### Locating a target density for Zr3Ti5Si8 (Pmm2) by varying the pressure

To find the pressure that brings the density of Zr3Ti5Si8 (Pmm2) to 4.902 g/cm³ within 0.010 g/cm³, a series of PBE calculations was run in VASP 6.6.1. Calculations are, however, available only at 0, 2, 4 and 6 GPa, so the answer must be drawn from these settings alone.

At 0 GPa, the calculation yields 4.743 g/cm³.

It is known that pressure raises the density. As the result obtained so far is too low, the search moves accordingly to 2 GPa, where the value is 4.824 g/cm³.

A straight line through the last two runs reaches the target at about 3.9 GPa. The nearest available setting is 4 GPa, which gives 4.902 g/cm³.

As this is within the tolerance of the target, the search is complete, having required three runs in all.

For reference, every run is gathered in the following table, arranged in the order in which it was made.

| pressure (GPa) | density (g/cm³) |
|---|---|
| 0 | 4.743 |
| 2 | 4.824 |
| 4 | 4.902 |